This entry searches 14 crystals that contain tin for one with an effective electron mass of 0.35 mₑ, allowing 0.02 mₑ. I calculate candidates in turn with PBE, using VASP. The following table shows the band gap of the candidates, as obtained in earlier calculations.

| candidate | structure | band gap (eV) |
|---|---|---|
| Al4CdSnO8 | F-43m | 1.0 |
| HfGe2SnO8 | P-4m2 | 0.8 |
| Al2SnPbO6 | Imm2 | 0.7 |
| ZnSnO3 | Ibam | 1.4 |
| Si2Sn2SO7 | Cm | 0.8 |
| Sn2Pb4Sb2O13 | Imm2 | 1.3 |
| Li2Cu2SnS4 | I-42m | 0.4 |
| CsYSn2O6 | P4/mmm | 0.8 |
| Si2GeSnO8 | P3m1 | 2.9 |
| KSn2BiO6 | Amm2 | 0.9 |
| HfGe2SnO6 | P4/mmm | 1.4 |
| Al2Ga2SnO8 | C2/m | 2.5 |
| Ba2SrSn3O9 | P-3m1 | 0.5 |
| SnPbBi2O6 | R-3 | 1.7 |

Earlier results for crystals that contain tin show that those with a larger band gap mostly have a larger effective electron mass. This guides the choice of the next candidate.

1. I start with Li2Cu2SnS4, which gives 0.13 mₑ.
2. Below target. The next choice is Al4CdSnO8, with a larger band gap of 1.0 eV, giving 1.02 mₑ.
3. A straight line through the last two results puts the target at a band gap of about 0.5 eV. Of those left, Ba2SrSn3O9 comes nearest (0.5 eV). It gives 0.14 mₑ.
4. A linear estimate from the last two results gives a band gap of about 0.6 eV. The closest remaining candidate is Al2SnPbO6 (0.7 eV). Its result is 0.47 mₑ.

Summary after four runs: the search found no crystal. With 0.35 mₑ as the target, the search rule and the results in hand place the wanted band gap between 0.5 eV and 0.7 eV, and no remaining candidate has a value there. The closest result was 0.47 mₑ, for Al2SnPbO6.